Worked exercise: using r2SCAN in VASP, determine the biaxial strain in the (100) plane for which the volume per atom of HfSiSe (P4/nmm) equals 17.948 Å³ to within 0.050 Å³. The settings at which a run can be made are -1, 0, +1 and +2 %, and none besides.

The opening run is made at 0 %, and it returns 18.044 Å³.
Our value is too high at this stage. Since stretching a crystal usually gives it more volume, the next setting to try is −1 %, and it gives 17.793 Å³.
The target of 17.948 Å³ lies between the results for −1 % and 0 %, which are neighbouring settings, but neither result is within the tolerance. The closer of the two is 0 %, with 18.044 Å³. A straight line between the two results reaches the target at about −0.4 %.